# Reaching a wanted maximum zone-centre phonon frequency without LO shift in Sc2InN3 (Immm) by adjusting the biaxial strain in the (001) plane

Using PBEsol in VASP, we search for the biaxial strain in the (001) plane at which the maximum zone-centre phonon frequency without LO shift of Sc2InN3 (Immm) equals 548 cm⁻¹ to within 2 cm⁻¹. The only settings at which we can run the calculation are -2.4, -1.2, 0, +1.2 and +2.4 %.

At −2.4 %, the first calculation gives a value of 578 cm⁻¹. The first run was made at one end of the range of settings, and its value came out too high. Only settings on one side of it are left to try, so we turn next to 0 %, which gives 547 cm⁻¹. Since this is within the tolerance of the target, the search ends at this point. Between the runs, interpolation puts the point of exactly 548 cm⁻¹ near −0.08 %.